The task is to find the biaxial strain in the (0001) plane at which BN (P6_3/mmc) has a strain normal to the plane of 0.20 %, within 0.02 %. For this, calculations are made with LDA in Quantum ESPRESSO 7.5. Runs are restricted to a fixed set of settings, namely -1.5, -0.75, +0.75 and +1.5 %.

At -0.75 %, the first run gives -0.11 %. Here the result lies too low. To find out which way to go, a second run is needed, and it is made at -1.5 %. A value of -0.23 % is obtained.

If a straight line is drawn through the last two results, the target is reached at about +1.19 %. The run is made at the nearest available setting, +1.5 %, and gives 0.19 %. The required accuracy has been reached, and the search is finished with three runs.